Target: a formation energy of −0.5768 eV/atom (tolerance 0.0400 eV/atom) among 10 crystals that contain sulfur. I run LDA in CP2K 2026.2 on one candidate after another.

The candidates with their known mean atomic mass:

| candidate | mean atomic mass (u) |
|---|---|
| ZrTiSe2S2 (P-3m1) | 60.2 |
| Ti2SeS3 (Cm) | 45.1 |
| Mg8S3O5 (C2) | 23.2 |
| ZnHgS2 (P3m1) | 82.5 |
| VMoS4 (Pmma) | 45.9 |
| Fe2Sb2PS (Pm) | 69.7 |
| Zn3HgSe2S2 (P3m1) | 77.3 |
| Na2In3AgS6 (C2/m) | 57.6 |
| ZnHgTeS (Pmm2) | 106.4 |
| Cd2SeS (P3m1) | 84.0 |

Among crystals that contain sulfur, a higher mean atomic mass has mostly gone with a higher formation energy in earlier results, so I let the mean atomic mass guide my choice.

For Ti2SeS3, the first candidate, the formation energy is −1.3066 eV/atom.

Since the value is too low, I pick Zn3HgSe2S2, whose mean atomic mass is higher at 77.3 u. Result: −0.6367 eV/atom.

A straight line through the last two results puts the target at a mean atomic mass of about 80.2 u. Of the candidates left, ZnHgS2 is nearest (82.5 u), and it gives −0.5692 eV/atom.

That is the one. I stop here.